# Finding a crystal with a chosen maximum zone-centre phonon frequency without LO shift among crystals of four elements

The maximum zone-centre phonon frequency without LO shift should be 315 cm⁻¹, within 20 cm⁻¹. Candidates: 15 crystals of four elements, calculated in turn with SevenNet-l3i5 in SevenNet. From earlier calculations, the volume per atom of each candidate is known:

<table>
<tr><th>candidate</th><th>volume per atom (Å³)</th></tr>
<tr><td>Zn2Sn2SeS3 (P3m1)</td><td>27.243</td></tr>
<tr><td>CoNi3Si3Ge (Pm)</td><td>12.392</td></tr>
<tr><td>NiCu2Ag3Sb2 (R3m)</td><td>17.314</td></tr>
<tr><td>SrAl2PbO6 (P4/mmm)</td><td>11.226</td></tr>
<tr><td>MnCoPd3Pt3 (P-4m2)</td><td>14.947</td></tr>
<tr><td>Ba2ScTaO6 (P4/mmm)</td><td>14.465</td></tr>
<tr><td>SrTi2SnO6 (R32)</td><td>12.234</td></tr>
<tr><td>In2Pb3O5F2 (I4/mmm)</td><td>16.462</td></tr>
<tr><td>BaSrIrO4 (I4mm)</td><td>15.131</td></tr>
<tr><td>Ba3Ti2TaO9 (Cmmm)</td><td>13.596</td></tr>
<tr><td>InGeSbS4 (I-4m2)</td><td>23.076</td></tr>
<tr><td>CsAlSiO4 (P6_3)</td><td>16.605</td></tr>
<tr><td>AlGaInAs3 (Cm)</td><td>25.611</td></tr>
<tr><td>Lu2YAlN4 (R3m)</td><td>12.532</td></tr>
<tr><td>NiIrSiGe (Pmn2_1)</td><td>14.160</td></tr>
</table>

Earlier results for crystals of four elements show that those with a larger volume per atom mostly have a lower maximum zone-centre phonon frequency without LO shift. This guides the choice of the next candidate. The search starts at CsAlSiO4, which gives a maximum zone-centre phonon frequency without LO shift of 1050 cm⁻¹. To bring the value down, Zn2Sn2SeS3 is chosen for its larger volume per atom (27.243 Å³). Result: 274 cm⁻¹. From the last two results on a straight line, the target lies at about 26.681 Å³ in volume per atom. The run on AlGaInAs3 (25.611 Å³) gives 326 cm⁻¹. That is within the tolerance around the target of 315 cm⁻¹, so this crystal is the answer. The search took three runs.